The aim is a density of 9.713 g/cm³ for ScAg4 (I4/m), within 0.030 g/cm³, by changing the pressure. Each setting was calculated with PBEsol, using VASP 6.6.1. One thing to be aware of is that the setting cannot be varied freely. Runs are possible at 0, 2, 4, 6 and 8 GPa and at no other values.

I started at 2 GPa, which gives 9.371 g/cm³.

The current result is too low, and pressure raises the density. Putting those two together, the next setting to try was 4 GPa. It gave 9.520 g/cm³.

If the value changed linearly, the target would be reached near 6.6 GPa. So the next run is at 6 GPa, the nearest setting available, giving 9.659 g/cm³.

That step went the right way but not far enough, so the next run is at 8 GPa, further on. It gives 9.790 g/cm³.

Between 6 GPa and 8 GPa there is no setting left to try, and neither result is within the tolerance of the target. The target, 9.713 g/cm³, lies between them. The nearest result is that of 6 GPa, 9.659 g/cm³, and a linear interpolation puts the crossing at about 6.8 GPa.